Target mean nearest-neighbour distance for In2BiF (P4/nmm): scan of biaxial strain in the (001) plane

Which biaxial strain in the (001) plane gives In2BiF (P4/nmm) a mean nearest-neighbour distance of 2.785 Å within 0.001 Å? Runs with PBE+D3(BJ) in VASP answer this. Calculations can be run at -2.4, -1.6, -0.8 and 0 % and at no other settings.

The first run, at 0 %, gives 2.803 Å. The value so far is too high. Since stretching a crystal usually moves its atoms apart, the next setting is -0.8 %, which gives 2.797 Å.

A straight line through the last two runs reaches the target at about -2.40 %. The nearest available setting, -2.4 %, gives 2.784 Å. That matches 2.785 Å within tolerance, and the search stops here, after three runs.

Below are all runs, in the order they were made.

| strain (%) | mean nearest-neighbour distance (Å) |
|---|---|
| 0 | 2.803 |
| -0.8 | 2.797 |
| -2.4 | 2.784 |